Searching among crystals that contain titanium for a given maximum atomic spin moment

Our task is to find, among 8 crystals that contain titanium, a crystal whose maximum atomic spin moment equals 0.38 μB within 0.08 μB. Calculations with vdW-DF-cx in SIESTA are carried out for one candidate at a time. Before these calculations, the structures were relaxed with a different method, PBE.

Earlier calculations provide the density of states near the Fermi level for every candidate. These values are collected below.

| candidate | structure | DOS within 0.2 eV of the Fermi level (states/eV per atom) |
|---|---|---|
| SrHfTi2O6 | R32 | 0.4 |
| TiAlCoIr | P4mm | 0.8 |
| BaHfTi2O6 | R32 | 0.4 |
| TiAlCoNi | P4mm | 1.0 |
| TiFe3O6 | R3 | 0.6 |
| HfTi2PbO6 | R32 | 0.5 |
| TiAlCoAg | P4mm | 0.9 |
| TiCrN2 | P3m1 | 0.7 |

Since earlier results for crystals that contain titanium show that a higher density of states near the Fermi level mostly accompanies a smaller maximum atomic spin moment, we let the density of states near the Fermi level guide the choice. The first candidate is TiAlCoAg. Its maximum atomic spin moment comes out as 0.00 μB. Since the value is too low, the next candidate should have a lower density of states near the Fermi level. We choose TiAlCoIr (0.8 states/eV per atom), which gives 0.36 μB. The result matches the target of 0.38 μB within the tolerance, so this is the crystal we were looking for.